To find a crystal with an elastic constant C11 of 313.5 GPa (tolerance 10.0 GPa) among 10 crystals that contain bismuth, we calculated candidates individually with MACE-MPA-0 in MACE.

Below, the candidates are listed together with their formation energy, taken from earlier calculations.

```
candidate  structure  formation energy (eV/atom)
Na2NbBiO6         R3                     -1.9272
Zn4Bi2S       P4/mmm                      0.2003
Ni2AuBi        F-43m                      0.3062
AlBiSbAs         R3m                      0.1219
NaSn2BiO6         R3                     -1.6922
SrMgCuBi2       P3m1                     -0.3264
NiAuBi2        P-3m1                     -0.0713
K2TaBiO6      P4/mmm                     -2.0047
LuAl2BiO6     P4/mmm                     -2.7233
Rb6BiAs       P4/mmm                     -0.2508
```

For crystals that contain bismuth, earlier results indicate that the elastic constant C11 is mostly lower where the formation energy is higher. This served as a guide in the search.

For Ni2AuBi, the first candidate, the calculated elastic constant C11 is 95.3 GPa. With the value below the target, we turned to K2TaBiO6, whose formation energy is lower at -2.0047 eV/atom, giving 270.4 GPa. Assuming a linear relation between the last two points, the target corresponds to a formation energy of roughly -2.5735 eV/atom. Among the candidates left, LuAl2BiO6 is closest at -2.7233 eV/atom, and it yields 312.3 GPa. Accordingly, this is the crystal being sought, found after three runs.